## The Debye temperature across crystals of three elements and how to locate a target value

Among 9 crystals of three elements, we look for a Debye temperature of 411.40 K, within 10.00 K. The Debye temperature of each candidate is calculated in turn, with SevenNet-l3i5 in SevenNet 0.13.0.

To guide the search we use the mean atomic mass, already known for each candidate and listed below.

| candidate | structure | mean atomic mass (u) |
|---|---|---|
| CdCuO2 | P4/mmm | 52.0 |
| Ba4SO3 | Cmce | 78.7 |
| GaInN2 | P-4m2 | 53.1 |
| Ti7NiSi8 | Pm | 38.7 |
| Al4CuRu | I422 | 45.4 |
| BaSnO3 | cubic perovskite | 60.8 |
| Ag7AuSn | Imm2 | 119.0 |
| HfGeS4 | I4_1/a | 63.2 |
| LaSeO | Cmce | 78.0 |

We can use what is known about crystals of three elements. In earlier results, those with a higher mean atomic mass mostly had a lower Debye temperature, and we choose the next candidate accordingly.

The first candidate is Ag7AuSn, and its Debye temperature comes out as 146.29 K. The result is below the target, so the next candidate should have a lower mean atomic mass. We take HfGeS4, whose mean atomic mass is 63.2 u, and get 298.98 K. To bring the result up, we pick a crystal with a lower mean atomic mass, namely Al4CuRu at 45.4 u. The calculation gives 308.53 K. Since we are below the target, we move to a lower mean atomic mass. The candidate is Ti7NiSi8 (38.7 u), and it gives 542.86 K. After four runs, the search ends without a match. The results so far, together with the rule that guided the search, place the wanted crystal at a mean atomic mass between 38.7 u and 45.4 u, but none of the untried candidates falls in that range. The closest result was that of Al4CuRu, at 308.53 K.